Matching a wanted maximum zone-centre phonon frequency without LO shift among crystals of space group Immm

Among 16 crystals of space group Immm, we seek one whose maximum zone-centre phonon frequency without LO shift is 275.43 cm⁻¹, within 20.00 cm⁻¹. Calculations with PET-MAD-S 1.6 in UPET 0.3.1 check the candidates one at a time.

Earlier calculations supply one number per candidate: its mean nearest-neighbour distance. The table gives these numbers.

| candidate | mean nearest-neighbour distance (Å) |
|---|---|
| Cd2HgF6 | 2.3392 |
| AuPd2 | 2.7955 |
| Sn3TeSe2 | 3.0292 |
| CuAgAu2Sn2 | 2.7460 |
| TiMo3 | 2.7043 |
| Y2In3N5 | 2.3449 |
| TiNbSi2 | 2.5795 |
| Hf3Si4N7 | 1.9631 |
| TiRu3 | 2.5402 |
| Nb4MoN5 | 2.1696 |
| WMo3Si8 | 2.5755 |
| Ta2VC3 | 2.1624 |
| ZrTi2N3 | 2.1400 |
| HfTi2N3 | 2.1380 |
| Pb7Se5S2 | 3.0379 |
| Li3Ag2F5 | 2.0474 |

The choice follows a trend seen in earlier results for crystals of space group Immm. In these crystals, the maximum zone-centre phonon frequency without LO shift mostly falls as the mean nearest-neighbour distance rises. A larger mean nearest-neighbour distance usually means a lower maximum zone-centre phonon frequency without LO shift.

The first candidate is Li3Ag2F5. Its maximum zone-centre phonon frequency without LO shift comes out at 540.34 cm⁻¹. To bring the value down, we need a larger mean nearest-neighbour distance. TiRu3 has 2.5402 Å and gives 278.48 cm⁻¹. TiRu3 hits the mark at 278.48 cm⁻¹. It took two runs to get there.